For TaTe2 (P6_3/mmc), the number of layers is sought at which the mean nearest-neighbour distance equals 2.7987 Å, with a tolerance of 0.0006 Å. The values are obtained from calculations with PBE+D3(BJ) in VASP. Results can be obtained at 1, 2, 3 and 5 layers, and at no other settings.

The search begins at 2 layers, where the result is 2.7892 Å.

This value is too low, and a single run does not indicate in which direction to proceed. A second run is therefore made at 1 layer, giving 2.7990 Å.

With this result the target of 2.7987 Å is met within the tolerance, and the search is complete.